**Lu (hcp): pressure needed for a chosen minimum optical phonon frequency**

This search looks for the pressure that brings the minimum optical phonon frequency of Lu (hcp) to 78.06 cm⁻¹, within 0.50 cm⁻¹, using r2SCAN in the unnamed code. Possible settings: 0, 2, 4 and 8 GPa only.

The first run, at 0 GPa, gives 68.81 cm⁻¹. 2 GPa comes next, because the first run, made at an extreme setting, gave too low a value and left settings on one side only. Result: 70.90 cm⁻¹. Following a straight line through the last two runs, about 8.9 GPa should hit the target. At 8 GPa, the nearest setting available, the result is 78.07 cm⁻¹. Target reached within the tolerance after three runs, so no further runs are needed.